Finding the strain along [0001] under uniaxial stress that gives SiC (R3m) a target mean nearest-neighbour distance

At which strain along [0001] under uniaxial stress does the mean nearest-neighbour distance of SiC (R3m) come to 1.8865 Å, within 0.0010 Å? Calculations with PET-OMat-S in UPET 0.3.1 answer the question. Runs exist only at the following settings: -2, -1, 0, +1 and +2 %.

A first run at -2 % returns 1.8737 Å.

Because the value is too low and stretching a crystal usually moves its atoms apart, the search chooses -1 % next. That run returns 1.8865 Å.

The target, 1.8865 Å, is reached within the tolerance, and the search stops.